Problem: find a crystal among 11 crystals of three elements with a volume per atom of 9.2 Å³, within 0.7 Å³. Method: calculate the volume per atom with B1WC in VASP, candidate by candidate. The following table gives the known mean atomic mass for each candidate.

| candidate | mean atomic mass (u) |
|---|---|
| AlCuTe2 (Pmn2_1) | 86.43 |
| AlGaO3 (R3c) | 28.94 |
| MgTiN2 (R-3m) | 25.05 |
| InCuSe2 (I-42d) | 84.08 |
| ZnCdO2 (Cm) | 52.45 |
| TiZnN2 (P3m1) | 35.32 |
| AlAgSe2 (I-42d) | 73.20 |
| ZnSnO3 (R3c) | 46.42 |
| MgZrN2 (R-3m) | 35.89 |
| HgCdTe2 (P3m1) | 142.05 |
| BaTiO3 (R-3) | 46.64 |

The choice is guided by earlier results for crystals of three elements, in which a higher mean atomic mass mostly comes with a larger volume per atom. The first candidate is InCuSe2, with a volume per atom of 24.0 Å³. The result is above the target. We therefore turn to a crystal with a lower mean atomic mass, namely MgTiN2 (25.05 u), and obtain 9.6 Å³. Since this result lies within the tolerance, this crystal is the one sought.